# Search for the biaxial strain in the (0001) plane that yields a specified density in Ti2Ta2NbC5 (R3m)

Runs at different values of the biaxial strain in the (0001) plane were performed with PET-MAD-S 1.6 in UPET in order to bring the density of Ti2Ta2NbC5 (R3m) to 9.52 g/cm³, within 0.01 g/cm³. The set of settings for which runs are possible is limited to -1.5, -1, -0.5 and 0 %.

At -1.5 %, a value of 9.57 g/cm³ is obtained. Because stretching a crystal usually lowers its density, and the current value is too high, the search was moved to -1 %. There, 9.52 g/cm³ was obtained. This is within the tolerance of the target, 9.52 g/cm³, and the search was ended after two runs.